### Searching films with (0001) faces that contain oxygen for a target surface energy

The target is a surface energy of 2.2 J/m², with a tolerance of 0.1 J/m². We compute candidates from 13 films with (0001) faces that contain oxygen one after the other, using SevenNet-0 in SevenNet 0.13.0.

For each candidate, the mean nearest-neighbour distance is known from earlier calculations. The table lists these values.

```
candidate      crystal structure    film  mean nearest-neighbour distance (Å)
SnO2(0001)                P3_121   8.5 Å                               1.9712
AlGaO3(0001)                 R-3  17.7 Å                               1.8841
Ga2O3(0001)                 R-3c   9.0 Å                               1.8963
K2O(0001)                    P-3  13.6 Å                               2.6488
SiO2(0001)                P3_221   5.5 Å                               1.5818
Ti2O3(0001)                 R-3c   4.6 Å                               1.9009
Ga3NO3(0001)              P6_3/m   6.2 Å                               1.8109
TiCoO3(0001)                 R-3   4.7 Å                               1.9088
Eu2O3(0001)                P-3m1   6.0 Å                               2.3580
Al2O3(0001)                 R-3c  10.8 Å                               1.8168
LiTaO3(0001)                 R-3  14.5 Å                               1.9639
LaOF(0001)                  R-3m  20.1 Å                               2.4658
InCu3O2(0001)               R-3m   6.5 Å                               1.9243
```

Among films with (0001) faces that contain oxygen, a larger mean nearest-neighbour distance has mostly gone together with a lower surface energy in earlier results, and the search makes use of this. We start with AlGaO3(0001). The calculation gives 0.9 J/m². This is too low, so we take a crystal with a smaller mean nearest-neighbour distance next: SiO2(0001), whose mean nearest-neighbour distance is 1.5818 Å. It gives 2.2 J/m². The value meets the target of 2.2 J/m² within the tolerance, so this crystal is the one we want.